The aim is to find the biaxial strain in the (001) plane at which the mean nearest-neighbour distance of ZrTiGe2O8 (P2) reaches 1.8962 Å, within 0.0020 Å. Calculations with MACE-MPA-0+D3(BJ) in MACE 0.3.16 are used to answer this. Only the settings -1.5, -0.75, 0, +0.75 and +1.5 % were available for the runs.

At 0 %, the first calculation gives a value of 1.9181 Å. At this point the result is too high. It is known that stretching a crystal usually moves its atoms apart. This points the search toward -1.5 %, where the value is 1.8952 Å. The value is close enough to the target, and the search ends after two runs.